Finding a crystal with a set elastic constant C11 among crystals of space group I-42d

The goal is an elastic constant C11 of 197.01 GPa, to within 4.00 GPa, among 11 crystals of space group I-42d. Candidates are calculated one after another with PBEsol in the unnamed plane-wave code. Earlier calculations give the following volumes per atom for the candidates.

```
candidate  volume per atom (Å³)
AgAsN2                   12.650
CdSiAs2                  23.651
MgCdTe2                  33.744
CdGeAs2                  24.966
AgBS2                    15.675
CuInS2                   20.752
LiGaS2                   19.711
CdPbAs2                  29.451
Zn2TeSe                  25.000
CdSnAs2                  27.945
TlCuTe2                  30.609
```

Guide for the choice: in earlier results for crystals of space group I-42d, the elastic constant C11 was mostly lower where the volume per atom was larger.

First run: TlCuTe2, giving 59.44 GPa.

Since that is too low, AgAsN2, with a smaller volume per atom of 12.650 Å³, is next. Result: 198.33 GPa.

This crystal is the one sought, and the search ends here.